Using r2SCAN in VASP, we look for the biaxial strain in the (001) plane at which Si3GeO8 (C2) has an in-plane stress of -1.34 GPa, give or take 0.10 GPa. Calculations are available only at the following settings: -2.4, -1.2, +1.2 and +2.4 %.

The first run, at +1.2 %, gives 0.70 GPa. The next run uses -2.4 %. It was chosen because the value so far is too high and because more stretching needs more tensile stress. The result is -1.39 GPa. With that, the target is reached within the tolerance and the workflow stops.